The goal was to identify which of 14 crystals of three elements has a formation energy of -3.4602 eV/atom to within 0.1000 eV/atom. For this purpose, the formation energy was calculated with MACE-MPA-0 in MACE, one candidate after another. The following table gives, for each candidate, the mean nearest-neighbour distance known from earlier calculations.

| candidate | mean nearest-neighbour distance (Å) |
|---|---|
| YZnPt (I4mm) | 2.8706 |
| Fe2Co3Ni (P3m1) | 2.4916 |
| AgSbS2 (R-3m) | 2.7941 |
| NaAlSi (P4/nmm) | 2.7370 |
| MgCo6P4 (P-6m2) | 2.2670 |
| Ti2VC3 (I4/mmm) | 2.1072 |
| Mo3P2C (R32) | 2.3419 |
| HgCdTe2 (P-4m2) | 2.8803 |
| BaNb2O6 (P-31m) | 2.1023 |
| HfTiO4 (P2_12_12) | 1.9636 |
| Lu4S3O3 (Pm) | 2.2933 |
| W2Si3Ge (Amm2) | 2.6142 |
| SnSiO4 (I4_1/amd) | 1.7230 |
| Pt4GePb (P-6m2) | 2.6741 |

Among crystals of three elements, earlier results indicate that a larger mean nearest-neighbour distance is mostly accompanied by a higher formation energy. This relation was used to select the next candidate. We began with YZnPt, for which the calculation yields -0.7850 eV/atom. This is above the target, so we turned to a crystal with a smaller mean nearest-neighbour distance, namely BaNb2O6 (2.1023 Å), which gives -2.9303 eV/atom. Going by a linear estimate through the last two results, the target lies at a mean nearest-neighbour distance near 1.9125 Å. Among the remaining crystals, HfTiO4 is closest with 1.9636 Å, and it gives -3.4245 eV/atom. This candidate is accordingly the crystal in question, which brought the search to an end.